Using PBE+D3(BJ) in SIESTA, we search for the share of I replaced by F at which the volume per atom of KI (rock salt) equals 39.7 Å³ to within 1.0 Å³. The calculations, however, can be carried out only at 0, 25, 50, 75 and 100 %, so any answer has to come from among these settings.

The first run, at 75 %, gives 28.4 Å³. That lies below the target. With only one run we do not yet know which way to move, so we add a run at 50 %, which yields 34.6 Å³. The straight line through the two most recent runs crosses the target at about 29 %. Taking the closest available setting, 25 %, we find 39.3 Å³. This meets the target of 39.7 Å³ within the tolerance, which brings the search to an end.

It is helpful to see the whole sequence at once, so the table below gives each run described above in the order in which it was carried out.

```
share replaced (%)  volume per atom (Å³)
75                                  28.4
50                                  34.6
25                                  39.3
```